# GaIn4Sb5 (R3m): setting the lattice parameter c by pressure

We look for the pressure that brings the lattice parameter c of GaIn4Sb5 (R3m) to 55.6044 Å (tolerance 0.1000 Å), calculating with PBE in VASP 6.6.1. The calculations can be run at 0, 1.5, 3 and 6 GPa and at no other settings.

We start at 0 GPa and obtain 56.7812 Å. So far the result is too high. It is known that pressure usually shortens the lattice parameters, so 1.5 GPa is the next setting to try. It gives 56.1218 Å. The last two runs, joined by a straight line, point to about 2.7 GPa. The closest setting we can use is 3 GPa, giving 55.5659 Å. The result lies within the tolerance, and the search ends after three runs.

The table below lists all runs described above, in the order in which they were made.

```
pressure (GPa)    c (Å)
0               56.7812
1.5             56.1218
3               55.5659
```